To find the biaxial strain in the (001) plane that brings the mean nearest-neighbour distance of MgAuSb (half-Heusler) to 2.792 Å (tolerance 0.001 Å), we ran a series of TM calculations in VASP 6.6.1. Within this study, runs can be made at -2, -1, 0, +1 and +2 % and at no other setting.

A first calculation at 0 % results in 2.786 Å.

At this stage the result was too low. It is known that stretching a crystal usually moves its atoms apart, so +1 % was chosen next, giving 2.792 Å.

The result agrees with the target of 2.792 Å within the tolerance, so the search stopped here.